The question here is at which share of Ni replaced by Co the maximum atomic spin moment of MnNi6Pt (Fm-3m) comes within 0.040 μB of 2.662 μB. I answered it with WC calculations in FLEUR. I had relaxed the crystal structures with PBEsol before these calculations. My runs can be set up at 0, 33.3, 66.7, 83.3 and 100 % and nowhere else.

I started at 66.7 %, which gives 2.946 μB.
Since the result is too high and one run cannot show the direction, I ran a second calculation at 100 %. The result is 2.655 μB.
That result lies close enough to the target of 2.662 μB, and the search stops after two runs.